Selecting one of the crystals that contain carbon by its elastic constant C33

This experiment searches 14 crystals that contain carbon for an elastic constant C33 of 284.2 GPa, with a tolerance of 20.0 GPa. The elastic constant C33 of each candidate is obtained separately with SevenNet-l3i5 in SevenNet 0.13.0. The table below lists the volume per atom of each candidate, taken from earlier calculations.

| candidate | structure | volume per atom (Å³) |
|---|---|---|
| Ta3VCN3 | P3m1 | 10.55 |
| TiNbSiC | R3m | 13.53 |
| TiMoCN | R3m | 10.21 |
| ZrSiC2 | P3m1 | 13.56 |
| Hf2Ti2CN3 | R-3m | 10.90 |
| In2CO | R3m | 16.98 |
| TaWC | P3m1 | 13.54 |
| Si2Ge3C | I-4m2 | 18.47 |
| Mo3SiC2 | P6_3/mmc | 12.10 |
| ZrNbSiC | R3m | 15.14 |
| Ga4C | R-3m | 19.59 |
| Hf4CrCN4 | R3m | 11.36 |
| ZnCr4SnC2 | P-6m2 | 12.02 |
| HfNbSiC | R3m | 14.87 |

Earlier results for crystals that contain carbon show that those with a larger volume per atom mostly have a lower elastic constant C33. This guides the choice of candidates.

Ga4C is calculated first, giving an elastic constant C33 of 92.8 GPa. The result falls short of the target. The next candidate therefore has a smaller volume per atom: In2CO (16.98 Å³), which gives 147.4 GPa. Linear estimate from the last two results: a volume per atom of about 10.44 Å³. The closest candidate left is Ta3VCN3, at 10.55 Å³, which gives 757.9 GPa. The last two results, taken on a straight line, point to a volume per atom of about 15.54 Å³. The next candidate is therefore ZrNbSiC (15.14 Å³), giving 261.6 GPa. On a linear estimate the target corresponds to a volume per atom of about 14.93 Å³. Among those left, HfNbSiC lies closest with 14.87 Å³. Its result is 260.3 GPa. The outcome for HfNbSiC runs counter to the expected tendency. Clearly more than the volume per atom matters here. The search is continued. Since the value lies below the target, ZrSiC2 is chosen for its smaller volume per atom of 13.56 Å³. Its result is 297.2 GPa. This crystal meets the target of 284.2 GPa, which concludes the search after six runs.